This entry identifies which of 10 crystals that contain silicon has an effective electron mass of 0.43 mₑ, within 0.01 mₑ. It calculates the effective electron mass for one candidate at a time with r2SCAN in GPAW 26.7.0.

The table below lists the band gap for each candidate, taken from earlier calculations.

```
candidate       structure  band gap (eV)
ZnSiN2               R-3m           2.88
HfIn4Si2GeO14          Cm           3.13
Si5Ge2SnC4             R3           0.82
Si3CO8                 P3           6.39
MgSiSbAs       I2_12_12_1           1.03
SiGe3O8              C2/m           3.07
Si3SnO8              P3m1           3.96
Mg4SiGeO8            P3m1           4.82
Si3Ge2SnN8             Pm           3.12
Si3CO8               P3m1           5.89
```

The search relies on a trend from earlier results for crystals that contain silicon: where the band gap is larger, the effective electron mass is mostly larger as well.

Starting with Si3CO8 (P3), the search obtains 0.57 mₑ. The result exceeds the target. The search moves to a smaller band gap and takes Mg4SiGeO8 (4.82 eV), which gives 0.44 mₑ. The crystal therefore fits the target, which ends the search.